Calculations with SevenNet-0 in SevenNet are used, one candidate at a time, to find which of 14 crystals that contain oxygen reaches a shear modulus of 92 GPa, allowing 3 GPa.

The table below lists the volume per atom for each candidate, taken from earlier calculations.

```
candidate           volume per atom (Å³)
GeTeO4 (Cmmm)                      12.18
Na2VNiO4 (C2/m)                    10.60
La2ZrPbO6 (R-3)                    16.81
Cu4SiSnO8 (C2/m)                   10.90
BaSrRu2O6 (Amm2)                   13.15
GaCuSn2O6 (R3)                     11.82
InSbOF5 (C2/m)                     15.81
Hf3WO8 (P-4m2)                     11.10
Zn2SiSnO6 (P2_1/c)                  9.95
Zn4Cd3O7 (Imm2)                    14.24
MgTiO3 (R-3)                       10.55
HfSiGePbO8 (Imm2)                  11.08
Ba3NbSn2O9 (P-3m1)                 14.98
Ti3TaO8 (C222)                     12.19
```

The choice is guided by earlier results for crystals that contain oxygen, in which the shear modulus mostly falls as the volume per atom rises. The first candidate is Hf3WO8, with a calculated shear modulus of 50 GPa. To bring the result up, a crystal with a smaller volume per atom is needed, and Zn2SiSnO6, with a volume per atom of 9.95 Å³, gives 94 GPa. The value is close enough to the target of 92 GPa, so the search ends with this crystal.